At which biaxial strain in the (0001) plane does the minimum direct gap of WSe2 (P6_3/mmc) come to 1.271 eV, to within 0.010 eV? Calculations with vdW-DF-cx in SIESTA 5.4.2 are used to find out. The crystal structures had been relaxed with r2SCAN+D3(BJ) before these calculations. Settings other than 0, +0.75, +1.5 and +2.25 % cannot be run.

The search starts at +1.5 %, with a result of 1.348 eV.

As the value is too high and one run gives no direction, a second calculation is performed at +0.75 %, with the result 1.430 eV.

A straight line through the last two points meets the target at about +2.20 %, so the next run is at +2.25 %, the nearest available setting. It gives 1.272 eV.

The result is within the tolerance, so no further runs are needed. Total: three runs.